Which of the crystals of three elements has the wanted band gap

The task is to find, among 10 crystals of three elements, one with a band gap of 4.085 eV, within 0.200 eV. Candidates are calculated one by one with r2SCAN in VASP 6.6.1. These calculations start from structures already relaxed with PBE. The following table gives the mean atomic mass, known in advance, for all candidates:

```
candidate	mean atomic mass (u)
LaB3O6 (C2)	27
CaCo2As2 (I4/mmm)	62
GaInP2 (Pmc2_1)	62
In2CdSe4 (Aem2)	94
Mg3PbS4 (R3m)	51
CoCuRu (Imm2)	75
MgCd3O4 (Pm-3m)	53
Al5As4P (R3m)	47
HfVC (Pnma)	80
PbZrO3 (Pnma)	69
```

We rely on a trend seen in crystals of three elements. There, the band gap is mostly smaller when the mean atomic mass is higher. The trend applies only to crystals of three elements.

The first candidate is CaCo2As2. Its band gap comes out at 0.000 eV. The value falls short. A lower mean atomic mass should help, so Al5As4P (47 u) is next. It gives 1.771 eV. The last two results, joined by a straight line, suggest a mean atomic mass of about 27 u. Next is LaB3O6, whose mean atomic mass of 27 u comes nearest. It gives 5.397 eV. The search ends without a match. The results so far and the search rule place the wanted mean atomic mass between 27 u and 47 u. None of the untried candidates falls in that range. The closest result was 5.397 eV, for LaB3O6.